This search covers 10 crystals of two elements. The target is an entropy at 298 K of 22 J/(K·mol of atoms), within 1 J/(K·mol of atoms). PBEsol calculations in Quantum ESPRESSO are run for one candidate at a time.

The volume per atom of each candidate is known from earlier calculations. The values are listed below.

| candidate | structure | volume per atom (Å³) |
|---|---|---|
| Na3Sb | Fm-3m | 25.8 |
| ScRu | CsCl type | 15.9 |
| BaAl4 | I4/mmm | 23.0 |
| MgTe | zinc blende | 33.4 |
| GaF3 | R-3c | 11.8 |
| PdRu | P4/mmm | 13.9 |
| CsF | rock salt | 26.3 |
| Hf2Au | I4/mmm | 19.8 |
| CuI | wurtzite | 26.1 |
| CaPd | CsCl type | 20.8 |

For crystals of two elements, earlier results link the volume per atom and the entropy at 298 K. Where the volume per atom is larger, the entropy at 298 K is mostly higher. This guides the selection.

The search begins with CuI, which gives an entropy at 298 K of 44 J/(K·mol of atoms). Too high, so we move to a smaller volume per atom. The candidate is GaF3, at 11.8 Å³. The calculation yields 22 J/(K·mol of atoms). This is the crystal that was looked for. No further candidates need to be checked.